At which biaxial strain in the (001) plane does WP2 (Cmc2_1) reach a mean nearest-neighbour distance of 2.2662 Å, to within 0.0020 Å? This is settled by PET-MAD-S 1.6 calculations run in UPET. Runs can be done at -2.4, -1.2, 0, +1.2 and +2.4 % only.

Run 1, at 0 %, comes out at 2.2744 Å.
Because stretching a crystal usually moves its atoms apart, a value that is too high means stepping toward -2.4 %. Result: 2.2539 Å.
A straight line through the last two runs reaches the target near -1.0 %. The nearest available setting is -1.2 %, which gives 2.2652 Å.
This meets the tolerance. Search finished.